### Target band gap of Y2Al5BN8 (P3m1): determination of the pressure

The pressure is sought at which Y2Al5BN8 (P3m1) has a band gap of 1.645 eV within 0.007 eV. Each run is a PBEsol calculation in ABINIT. The crystal structures were relaxed beforehand with PBE. The accessible settings are limited to 0, 3, 6 and 9 GPa.

A first run at 6 GPa yields 1.629 eV. Too low, with no direction known from one run. A second run at 9 GPa gives 1.665 eV. The search ends without a match. Settings 6 GPa and 9 GPa are neighbours whose results bracket 1.645 eV, yet both fall outside the tolerance. Closest is 6 GPa, at 1.629 eV, and a straight line between the two results meets the target near 7.3 GPa.